The aim was to find the pressure at which WS2 (P6_3/mmc) has a minimum direct gap of 1.816 eV, to within 0.005 eV, using LDA calculations in FLEUR. We took structures that had already been relaxed with r2SCAN+D3(BJ). The available runs are restricted to 0, 2, 4 and 6 GPa, and intermediate settings were not computed.

Starting at 0 GPa, we obtain 1.746 eV. With the first run at an extreme setting giving too low a value, there was only one way to go, and 2 GPa was run next, giving 1.780 eV. A straight line through the last two runs reaches the target at about 4.1 GPa. The nearest available setting is 4 GPa, which gives 1.815 eV. The target, 1.816 eV, is thus reached within the tolerance after three runs, and the search ends.

Taken together, the runs described above are shown in the table below in the sequence in which they were done.

```
pressure (GPa)	minimum direct gap (eV)
0	1.746
2	1.780
4	1.815
```